This section describes a search for the biaxial strain in the (0001) plane that brings the volume per atom of Si2Ge (P-3m1) to 21.499 Å³, with a tolerance of 0.080 Å³. All runs use PBEsol in Quantum ESPRESSO 7.5. Runs are possible at the following settings only: 0, +1.2, +2.4 and +3.6 %.

At 0 %, a value of 20.836 Å³ is obtained in the first run. The value obtained so far is too low. Since stretching a crystal usually gives it more volume, the next run is made with +1.2 %, which gives 21.236 Å³.

A linear estimate places the target at about +2.0 %. Since +2.4 % is the nearest setting available, the next run is made there, with a result of 21.643 Å³. A setting within the tolerance is not found. The results for the adjacent settings +1.2 % and +2.4 % lie on either side of the target of 21.499 Å³, each outside the tolerance. Of the two, +2.4 % is closer, at 21.643 Å³. The target is estimated to be reached at about +2.0 % by a straight line between them.